**Finding the right strain along [010] under uniaxial stress for a target uniaxial stress of TiSi2O6 (C2)**

We want to find the strain along [010] under uniaxial stress at which TiSi2O6 (C2) has a uniaxial stress of 1.0 GPa, to within 0.1 GPa. The calculations use rigid-ion Morse in LAMMPS. In this set of calculations, runs are possible at -2, -1, +1 and +2 % and nowhere in between.

A first run at +1 % comes out at 0.6 GPa.
We are too low at the moment. Recall that more stretching needs more tensile stress. Following that, we try +2 % next, which gives 1.1 GPa.
That meets the target, so we stop after two runs.
Interpolated between the runs, the setting for exactly 1.0 GPa comes out near +1.80 %.